# Crystals that contain selenium: search for a given band gap

Among 12 crystals that contain selenium, we looked for a band gap of 1.29 eV to within 0.06 eV, calculating one candidate at a time with LDA in VASP. The structures used here had been relaxed beforehand with r2SCAN. The candidates and their already known mean atomic masses were as follows.

```
candidate        structure  mean atomic mass (u)
TaVSe5                Cmmm                    90
InAgSe2              I-42d                    95
Ag2SeBr6             Fm-3m                    86
CaSe           zinc blende                    60
HgPb3Se4              R-3m                   142
TeSe3               P4/mmm                    91
MgCd2HgSe4              Cm                    96
LuAgSeS             I4_1md                    98
Zn4TeSe2S            I-42m                    72
CaMg2ZnCd2Se6           Cm                    71
Zn3Se2S             Cmc2_1                    64
ZnHgSe2                 Cm                   106
```

Earlier results for crystals that contain selenium showed that those with a higher mean atomic mass mostly have a smaller band gap. This guided the choice of candidates.

We started with InAgSe2, which gave 0.00 eV. The result fell short of the target, so we went to Zn3Se2S, whose mean atomic mass of 64 u is lower. It gave 1.39 eV. A straight line through the last two results put the target at a mean atomic mass of about 66 u. The nearest remaining candidate was CaMg2ZnCd2Se6 (71 u), which gave 1.30 eV. It was within the tolerance, so this crystal was the one sought and the search stopped.